The task is to find, among 11 crystals that contain oxygen, one whose band gap is 6.5 eV within 0.1 eV. The band gap comes from r2SCAN+D3(BJ) calculations in VASP, run for one candidate at a time. Before these calculations, the structures had been relaxed with r2SCAN. The table below gives the known mean atomic mass of each candidate.

```
candidate,structure,mean atomic mass (u)
SrSnO3,Pnma,51
CdSi2SnO6,C2/c,38
Hg2O,Pn-3m,139
Mg2SnO4,Imma,33
MgSi2SnO6,C2/c,30
HgGeSnO,R3m,102
Na4GeO3,Cc,27
SnO2,fluorite,50
CuO,rock salt,40
SiO2,C2/c,20
SrSnO3,Imma,51
```

The choice follows a trend seen in earlier results for crystals that contain oxygen: those with a higher mean atomic mass mostly have a smaller band gap.

1. For Hg2O, the first candidate, the result is 0.0 eV.
2. The last result lies below the target. Going to a lower mean atomic mass, the choice is SiO2 with 20 u, giving 6.5 eV.

The value is acceptably close to 6.5 eV, which makes this crystal the answer.